# Finding the biaxial strain in the (0001) plane that gives SnS2 (CdI2 type) a set in-plane stress

PBE+D3(BJ) calculations in VASP are used to find the biaxial strain in the (0001) plane at which SnS2 (CdI2 type) has an in-plane stress of −1.713 GPa, to within 0.300 GPa. Runs are limited to -2, -1, +1 and +2 %.

First run at +2 %: 2.698 GPa. Current value: too high. It is known that more stretching needs more tensile stress. This points to −1 % as the next setting, and it gives −1.528 GPa. That lies close enough to the target of −1.713 GPa, and the search stops here after two runs.